Using GLLB-SC in GPAW, we vary the strain along [001] under uniaxial stress for SnS2 (Fd-3m) until its band gap comes to 2.50 eV, within 0.01 eV. We took the structures as relaxed with HSE06 and did not relax them again. We can run the calculations at -3.6, -2.4, -1.2 and 0 %, and at no other settings.

The first run, at −3.6 %, gives 2.25 eV. Starting from an extreme setting gave a value that is too low. That leaves settings on one side only, and the next run, with −1.2 %, gives 2.42 eV. A straight line through the two latest results hits the target at about −0.1 %. The closest setting is 0 %, with a result of 2.51 eV. That is close enough to the target of 2.50 eV, and the search stops.